So here's the problem: for PbS (rock salt), what share of Pb replaced by Sn gives a mean nearest-neighbour distance of 2.98 Å, to within 0.01 Å? We'll work it out with PET-OMat-S calculations in UPET 0.3.1. The set of possible runs is limited to 0, 25, 50, 75 and 100 %.

The first run, at 0 %, gives 3.00 Å.

So the opening run was at the edge of the range, and it gave too high a value. There is no room to go further out, which means every remaining candidate is on one side. We take 50 % next and get 2.96 Å.

If we draw a straight line through the last two runs, it reaches the target at about 25 %. The nearest setting we can use is 25 %, and that gives 2.98 Å.

This result is within the tolerance, which ends the search.